At which strain along [010] under uniaxial stress does the volume per atom of SiSn (Cm) reach 26.34 Å³, to within 0.02 Å³? We answer this with LDA calculations in SIESTA 5.4.2. Only the settings -0.75, 0, +0.75 and +1.5 % are available for runs.

The search begins with a run at 0 %, which gives 26.24 Å³.

So far the result is too low, and stretching a crystal usually gives it more volume. That points to +1.5 % as the next setting. It gives 26.44 Å³.

From the last two runs, a linear estimate places the target at about +0.75 %. At +0.75 %, the nearest available setting, we obtain 26.34 Å³.

The result lies within the tolerance, and the search is done after three runs.

The following table gives each of these runs in turn, from first to last.

```
strain (%)  volume per atom (Å³)
0                          26.24
1.5                        26.44
0.75                       26.34
```